A search was made for the strain along [11-20] under uniaxial stress that brought the density of YCo5 (P6/mmm) to 8.121 g/cm³, within 0.005 g/cm³, using calculations with PBEsol in VASP 6.6.1. Runs were possible only at the following settings: -2, -1, 0, +1 and +2 %.

Starting at +1 %, the calculation gave a value of 8.077 g/cm³. The current value was too low, and because stretching a crystal usually lowers its density, the search turned to the side this implied. At 0 % the result was 8.105 g/cm³. The last two results, joined by a straight line, pointed to roughly -0.6 %. Since -1 % was the nearest available setting, the run was made there, giving 8.132 g/cm³. Although the settings -1 % and 0 % were neighbours whose results enclosed the target of 8.121 g/cm³, neither result fell within the tolerance. The nearest value, 8.132 g/cm³, came from -1 %. A linear estimate between the two put the target at about -0.6 %.